### Which of the crystals that contain sulfur has the band gap I want?

Among 16 crystals that contain sulfur, I looked for a band gap of 2.59 eV to within 0.09 eV, calculating one candidate at a time with HSE06@PBE in GPAW 26.7.0. Before these calculations, I had relaxed the crystal structures with r2SCAN. For every candidate, the mean atomic mass is already known:

| candidate | structure | mean atomic mass (u) |
|---|---|---|
| Cd6TeSe2S3 | Cm | 88 |
| K4HfCS6 | Imm2 | 45 |
| K2TaAgS4 | Fddd | 62 |
| Cd3Te2S | P31m | 104 |
| MgZn7Se2S6 | P3m1 | 52 |
| BeCd2SeS2 | P3m1 | 63 |
| Zn4TeSe2S | I-42m | 72 |
| Cd6SeS5 | Cm | 76 |
| AlAgTeS | I2_12_12_1 | 74 |
| La2Se2S | P-3m1 | 94 |
| Ba2TeS | R-3m | 109 |
| KS3Br | R3m | 43 |
| Al2TeS2 | I4_1md | 49 |
| Zr3Si4SnS2O14 | Pm | 33 |
| Zn4Be2Cd3Hg3S12 | Cm | 67 |
| Rb2Pt3Se2S2 | Fmm2 | 109 |

In earlier results for crystals that contain sulfur, a higher mean atomic mass is mostly paired with a smaller band gap. I used that pattern to decide which candidate to try.

1. I started with Al2TeS2, which gives 3.53 eV.
2. Since the value is too high, I chose Cd6SeS5, with a mean atomic mass of 76 u, which is higher. The result is 1.86 eV.
3. Drawing a straight line through the last two results, I expect the target near a mean atomic mass of 64 u. The closest candidate left is BeCd2SeS2, at 63 u, which gives 1.78 eV.
4. With BeCd2SeS2, the value went the wrong way despite the rule of thumb. Clearly the mean atomic mass is not the whole story, and the search continues. Since the value is too low, I chose MgZn7Se2S6, with a mean atomic mass of 52 u, which is lower. The result is 2.64 eV.

So this is the crystal the search was meant to find.